The task is to find the biaxial strain in the (001) plane at which OsSbSe (P2_1/c) has a minimum direct gap of 1.260 eV, within 0.005 eV. Calculations with PBEsol, run in VASP 6.6.1, provide the answer. The available runs cover 0, +0.8, +1.6 and +2.4 % and nothing in between.

A first run at 0 % returns 1.271 eV. The search began at one boundary of the settings, where the value proved too high. Moving to the only side left, it tries +0.8 % and finds 1.259 eV. The value meets the target of 1.260 eV within the tolerance. The search is complete after two runs.